Sought: the biaxial strain in the (001) plane at which BaSnO3 (cubic perovskite) has a minimum optical phonon frequency of 116.60 cm⁻¹, within 0.40 cm⁻¹. Calculated with PBE in ABINIT. No settings other than -0.5, 0, +0.5 and +1 % are available for runs.

First run at 0 %: 113.50 cm⁻¹.

The result lies below the target, and a single run gives no direction. The run at −0.5 % gives 116.41 cm⁻¹. That is close enough to the target, so the search stops here.